Calculations with LDA, carried out in GPAW, were used to determine the biaxial strain in the (001) plane at which the mean nearest-neighbour distance of TiNbGa2 (Pmmm) equals 2.7352 Å within 0.0007 Å. Results exist for the settings -2.25, -1.5, -0.75 and 0 % only. Intermediate settings were not computed.

The search begins at 0 %, where the result is 2.7384 Å. As stretching a crystal usually moves its atoms apart, and the value obtained so far was too high, the search continued with -0.75 %. The result was 2.7382 Å. The previous step approached the target without reaching it. A run further on, at -1.5 %, yields 2.7357 Å. This value lies within the tolerance of the target, and the search stops after three runs.